The task is to find the biaxial strain in the (001) plane at which the volume per atom of Mn3Co2Ni (P4/mmm) reaches 11.764 Å³, within 0.020 Å³. We answer it with PBE calculations in VASP 6.6.1. Calculations are available only at -1.6, -0.8, 0, +0.8 and +1.6 %, so the answer has to be chosen from among these settings.

A first calculation at +1.6 % yields 12.140 Å³. We know that stretching a crystal usually gives it more volume. With the value so far too high, this tells us to continue with 0 %, and that run yields 11.942 Å³. A linear estimate based on the last two runs gives about -1.44 %. The nearest possible setting, -1.6 %, yields 11.762 Å³. This meets the target of 11.764 Å³ within the tolerance, which ends the search.